**Search over strain along [110] under uniaxial stress for a chosen mean nearest-neighbour distance of SrScB4C4 (P4/m)**

The aim is to find the strain along [110] under uniaxial stress that brings the mean nearest-neighbour distance of SrScB4C4 (P4/m) to 1.750 Å, with a tolerance of 0.001 Å. Runs were done with PET-OMat-S in UPET. Runs can only be performed at the following settings: -3, -2, -1 and 0 %.

Starting at 0 %, the result is 1.763 Å. The value so far is too high. Since stretching a crystal usually moves its atoms apart, the next run uses -2 %, which gives 1.750 Å. The result is close enough to the target of 1.750 Å, and two runs were needed in total.